Finding a match for a specified volume per atom among crystals of three elements

We searched among 13 crystals of three elements for one with a volume per atom of 26.6 Å³, within 0.7 Å³, calculating the volume per atom with LDA in SIESTA 5.4.2 for one candidate at a time.

Each candidate's mean atomic mass was known beforehand and is given in the table below.

\begin{tabular}{lr}
\hline
candidate & mean atomic mass (u) \\
\hline
Na6BiSb (P-6m2) & 59 \\
Hf3TiS8 (Cmmm) & 70 \\
Mo6BC3 (Amm2) & 62 \\
MgHgS2 (R3m) & 72 \\
LiSbTe2 (Pnnm) & 96 \\
B2PN (P3m1) & 17 \\
Al2BiAs (P-4m2) & 84 \\
CdCu3S4 (P3m1) & 54 \\
BaSrH4 (P4/mmm) & 38 \\
TaAl10Fe (P312) & 42 \\
MgHfF6 (R-3) & 40 \\
ZrHfO4 (R-3m) & 56 \\
Bi2Te2Se (R-3m) & 150 \\
\hline
\end{tabular}

Earlier results for crystals of three elements show that those with a higher mean atomic mass mostly also have a larger volume per atom, and this trend guided the choice among the candidates.

The initial calculation, for BaSrH4, gives 17.8 Å³.

The value falls short of the target, and we therefore selected MgHgS2, whose mean atomic mass of 72 u is higher. Its calculation gives 23.5 Å³.

As the value lies below the target, the search continued with Al2BiAs, which has a higher mean atomic mass of 84 u and gives 26.8 Å³.

The crystal thus meets the target of 26.6 Å³ within the tolerance and is the one the search was aimed at.